At what biaxial strain in the (10-10) plane does the mean nearest-neighbour distance of TaSi2 (P6_222) come to 2.6140 Å, give or take 0.0010 Å? This search answers the question with SevenNet-0 calculations run in SevenNet. Runs are available at 0, +0.5, +1 and +1.5 % and at no other settings.

A first calculation at 0 % returns 2.5847 Å. The value obtained so far is too low. Since stretching a crystal usually moves its atoms apart, the next run uses +1 %, which gives 2.6036 Å.

At +1.5 %, the available setting closest to the linear estimate of +1.55 % from the last two runs, the result is 2.6133 Å. With this result inside the tolerance, we stop after three runs.

Each of the runs above appears in the table below, in the order it was made.

```
strain (%)	mean nearest-neighbour distance (Å)
0	2.5847
1	2.6036
1.5	2.6133
```